# Density of ZnBi2O6 (P4_2/mnm) as a function of biaxial strain in the (001) plane

Calculations with PBE in VASP 6.6.1 were used to find the biaxial strain in the (001) plane giving ZnBi2O6 (P4_2/mnm) a density of 7.739 g/cm³, within 0.010 g/cm³. Runs were possible only at the following settings: 0, +1, +2 and +3 %.

The first run, at +1 %, gave 7.843 g/cm³. The result up to this point was too high, and stretching a crystal usually lowers its density. The search therefore went on with +2 %, which gave 7.744 g/cm³. The value lay within the tolerance, which ended the search.